Which of these 8 sheets that contain molybdenum has an ionisation energy of 5.304 eV, within 0.040 eV? I answered this with r2SCAN+rVV10 calculations in VASP 6.6.1, one candidate after another. Before these calculations I relaxed the structures with PBE+D3(BJ).

For reference, here is the band gap of every candidate from earlier calculations.

| candidate | form | band gap (eV) |
|---|---|---|
| WMoO4 | single layer | 1.25 |
| MoTe2 | turned 180°, Te over Te | 1.15 |
| MoSeS | single layer | 1.78 |
| MoS2 | turned 180°, S over a hollow | 1.36 |
| Mo2Se3S | 2 layers | 1.11 |
| WMoSe4 | 3 layers | 1.09 |
| WMoS4 | single layer | 1.92 |
| MoSe2 | turned 180°, Se over Mo | 1.21 |

Earlier results for sheets that contain molybdenum show that those with a larger band gap mostly have a higher ionisation energy. I use this to guide the choice.

My first calculation is for WMoSe4. The result is 5.136 eV. That is too low, so I take a crystal with a larger band gap: MoTe2, with 1.15 eV. It gives 5.019 eV. MoTe2 did not behave as the rule of thumb predicts and moved the value away from the target. I conclude that the band gap is not everything and continue. To bring the value up I go to a larger band gap: WMoO4 at 1.25 eV gives 6.895 eV. Drawing a straight line through the two most recent results, the target corresponds to a band gap of roughly 1.17 eV. Of the candidates left, MoSe2 (1.21 eV) is nearest, and its result is 5.279 eV. I stopped here, since this crystal fits the target of 5.304 eV.